Among 12 crystals that contain oxygen, the search looks for one with a shear modulus of 38 GPa (within 3 GPa). Each candidate is calculated separately with SevenNet-l3i5+D3(BJ) in SevenNet.

Earlier calculations give the formation energy for every candidate, as shown in the following table.

| candidate | formation energy (eV/atom) |
|---|---|
| AgCNO (P2_1/m) | -0.26 |
| NaLi7O4 (Cm) | -1.84 |
| ZrHf3O8 (C222) | -3.53 |
| ScAlCu2O4 (C2/m) | -2.19 |
| BaSrHfTiO6 (Pmm2) | -3.33 |
| LuAl3O6 (R-3) | -3.17 |
| Na2HfZnO4 (C2/m) | -2.37 |
| Sr3TaAl3Si2O14 (P321) | -3.13 |
| Zn2AlAgS2O2 (Fmm2) | -1.17 |
| ScAlO3 (R32) | -3.28 |
| BaGaBCl2O3 (P6_3/m) | -2.26 |
| ZrTiZn2O6 (R3) | -2.46 |

Among crystals that contain oxygen, earlier results suggest that the shear modulus mostly falls as the formation energy rises. The search uses this to choose the next candidate.

ScAlO3 is calculated first, with a result of 100 GPa.

Too high, so the next choice is NaLi7O4, whose formation energy is higher (-1.84 eV/atom). The result is 47 GPa.

The last result is too high, so a crystal with a higher formation energy is next: Zn2AlAgS2O2, whose formation energy is -1.17 eV/atom. It gives 22 GPa.

The search ends here without a match. Judging by the results so far and by the rule that guided the search, the wanted crystal should have a formation energy between -1.84 eV/atom and -1.17 eV/atom, but none of the untried candidates lies in that range. The closest result was that of NaLi7O4, at 47 GPa.